Search over the biaxial strain in the (001) plane for Ti3Ag (Cu3Au type), target in-plane stress -1.8 GPa, tolerance 0.2 GPa. Method EAM, program LAMMPS 22 Jul 2025. The calculations can be done at -2, -1, +1 and +2 % and at no other settings.

Run 1, at +1 %, gives 0.6 GPa. Value too high at this point. Because more stretching needs more tensile stress, the correction points toward -2 %. Run at -2 %: -1.9 GPa. That meets the target -1.8 GPa within tolerance. Search stopped after two runs. By interpolation between the runs, the exact value -1.8 GPa corresponds to about -1.88 %.